Finding the pressure that gives CuScO2 (R-3m) a target static permittivity

This page tracks a search for the pressure that brings the static permittivity of CuScO2 (R-3m) to 12.68 within 0.04, with each run done in VASP at the PBEsol level. Only the settings 0, 1.5, 3, 4.5 and 6 GPa are available for runs, so the search is limited to these.

At 0 GPa, the first calculation yields 13.51.

Since the extreme setting we began with gave a value that was too high, the search could only proceed in one direction. Running 3 GPa next gave 13.03.

From a straight line through the previous two points, the target should lie at roughly 5.2 GPa. Running at the nearest setting, 4.5 GPa, gives 12.84.

Drawing a straight line through the last two results puts the target near 5.8 GPa, so we run at 6 GPa, the closest setting available, and get 12.68.

With that, the result sits within the tolerance of the target, and the search closes after four runs.